Using PET-OMAD-S in UPET 0.3.1, we calculate the transverse speed of sound of candidates from a set of 11 crystals of three elements, one at a time, until one lies within 0.100 km/s of 2.809 km/s.

Earlier calculations give the mean nearest-neighbour distance for each of the candidates, as listed below.

| candidate | mean nearest-neighbour distance (Å) |
|---|---|
| In2Ag3Au3 (P-6m2) | 2.91 |
| PdSeS (Pca2_1) | 2.27 |
| InB3As4 (P-43m) | 2.20 |
| AlNiCu (Imm2) | 2.49 |
| Al5As2P3 (R3m) | 2.39 |
| YHf2Nb (Pmm2) | 3.02 |
| LiAg2Si (Heusler) | 2.67 |
| Ti2Nb4C3 (P-3m1) | 2.15 |
| Sc5In2N7 (Immm) | 2.23 |
| Na2AgSn (F-43m) | 3.04 |
| LuTi3N4 (Pm-3m) | 2.16 |

For crystals of three elements, earlier results suggest that the mean nearest-neighbour distance and the transverse speed of sound move in opposite directions: a larger mean nearest-neighbour distance mostly means a lower transverse speed of sound. The choice of candidate follows this rule. For YHf2Nb, the first crystal we try, the result is 1.146 km/s. We are below the target. The next crystal, AlNiCu, has a smaller mean nearest-neighbour distance (2.49 Å) and gives 2.809 km/s. AlNiCu gives 2.809 km/s, close enough to 2.809 km/s, so we stop here after two runs.